Which biaxial strain in the (001) plane brings the minimum direct gap of ScIn3Cu4O8 (C2/m) to 0.67 eV, give or take 0.01 eV? The answer comes from PBE calculations in GPAW. At present, the runs are limited to -1.6, -0.8, 0, +0.8 and +1.6 %.

Starting at +1.6 % gives a value of 0.61 eV. With the first run at an extreme setting and a result below the target, there is no room to go further out. The search continues with 0 % and obtains 0.74 eV. By a linear estimate from the last two runs, the target lies at about +0.86 %. Running at +0.8 %, the nearest available setting, gives 0.67 eV. This is within the tolerance, so the search ends here.

Each run mentioned so far is given below, in order of execution.

| strain (%) | minimum direct gap (eV) |
|---|---|
| 1.6 | 0.61 |
| 0 | 0.74 |
| 0.8 | 0.67 |